## A target band gap among crystals that contain yttrium

Target: a band gap of 4.2 eV, within 0.2 eV, among 11 crystals that contain yttrium. Candidates were calculated one by one with r2SCAN in VASP 6.6.1.

The table gives the formation energy of each candidate, taken from earlier calculations.

| candidate | structure | formation energy (eV/atom) |
|---|---|---|
| YGaPt | P-62m | −1.1881 |
| YSc2BN4 | Pmmm | −1.0608 |
| LaYO3 | R-3c | −3.7781 |
| KYMgH6 | P3m1 | −0.3406 |
| YAlO3 | cubic perovskite | −3.5845 |
| YScAlN3 | Imm2 | −1.6819 |
| Y3Mg3Ag2Hg | Amm2 | −0.1837 |
| Y2Sc2AlInAs6 | P2/m | −1.0933 |
| Y2Pd2Pb | P4/mbm | −0.9203 |
| LaY2AlO6 | Pmn2_1 | −3.5206 |
| YGaN2 | P-4m2 | −1.0024 |

For crystals that contain yttrium, earlier results show that a higher formation energy mostly goes with a smaller band gap. The choice of candidate follows this. We began with KYMgH6, which gives 2.3 eV. The result is below the target, so we moved to YScAlN3, whose formation energy is lower at −1.6819 eV/atom. It gives 1.0 eV. The result for YScAlN3 moved away from the target, against the rule of thumb, so the formation energy is not all that counts. The search continues. Since the value falls short, we chose LaYO3, with a lower formation energy of −3.7781 eV/atom, and obtained 4.9 eV. The last two results, taken on a straight line, point to a formation energy near −3.4019 eV/atom. Next is LaY2AlO6, closest at −3.5206 eV/atom. It gives 4.3 eV. This is the crystal sought, so the search ends here.